At which biaxial strain in the (0001) plane does the density of states near the Fermi level of CuSe (P6_3/mmc) come to 0.35 states/eV per atom, within 0.01 states/eV per atom? This is determined here by calculations with LDA, carried out in CP2K 2026.2. Only the settings -2.4, -1.2, 0, +1.2 and +2.4 % were available for the runs.

The first run, at +2.4 %, gives 0.37 states/eV per atom. The opening run sat at one end of the available settings, and the value it produced was too high. The remaining candidates all lie on one side, so 0 % comes next. Its result is 0.32 states/eV per atom.

A straight line through the last two runs reaches the target at about +1.4 %. The nearest available setting is +1.2 %, which gives 0.35 states/eV per atom. This is within the tolerance of the target, so the search ends here.